## Search over biaxial strain in the (111) plane for the wanted maximum zone-centre phonon frequency without LO shift of Cu3AsS4 (P-43m)

We want the biaxial strain in the (111) plane at which the maximum zone-centre phonon frequency without LO shift of Cu3AsS4 (P-43m) comes to 314 cm⁻¹, give or take 1 cm⁻¹, and we are finding it with r2SCAN in the unnamed code. Only 0, +1, +2 and +3 % are open to us as settings for the runs.

First up is the run at 0 %, which gives 325 cm⁻¹.

A value that is too high from the very end of the range narrows things down to one side. Our next run therefore used +2 %, and it returned 314 cm⁻¹.

With that inside the tolerance, we can stop. The search used two runs altogether.